Problem: at which pressure does the density of TiNiGe (Pnma) reach 7.344 g/cm³, within 0.020 g/cm³? I answer this with PBEsol calculations in VASP. Runs are only possible at 0, 3, 6 and 9 GPa.

At 6 GPa I obtain 7.583 g/cm³.

The result is too high. I know that pressure raises the density, so the next setting is 0 GPa. It gives 7.343 g/cm³.

I am now within the tolerance of the target and stop after two runs.

I estimate by interpolation between the runs that exactly 7.344 g/cm³ corresponds to about 0.03 GPa.